Question: at which biaxial strain in the (001) plane does the density of W3Mo5N8 (Cm) reach 12.16 g/cm³, within 0.03 g/cm³? Calculations with PBEsol in VASP 6.6.1 answer it. Only the following settings are available: -2, -1, 0, +1 and +2 %.

The search begins at 0 %, with a result of 11.98 g/cm³.

Because stretching a crystal usually lowers its density and the current value is too low, the next setting to try is −2 %. This yields 12.33 g/cm³.

From the last two runs, a straight line puts the target at about −1.0 %. At −1 % the value is 12.15 g/cm³.

The result is close enough to the target 12.16 g/cm³. No further run is needed.